### Biaxial strain in the (001) plane required for a given mean nearest-neighbour distance in SrTi2PbO6 (P4/mmm)

The biaxial strain in the (001) plane at which SrTi2PbO6 (P4/mmm) attains a mean nearest-neighbour distance of 2.141 Å, within 0.001 Å, is sought through calculations with PBE in VASP 6.6.1. Values exist only at 0, +0.75, +1.5 and +2.25 %, with no intermediate settings.

The first run, at 0 %, gives 2.136 Å. With the current value too low, the search moves to +1.5 %, because stretching a crystal usually moves its atoms apart. This setting gives 2.145 Å. By a straight line through the two latest runs, the target lies at about +0.83 %, so +0.75 % is next, giving 2.141 Å. This meets the target within the tolerance and concludes the search.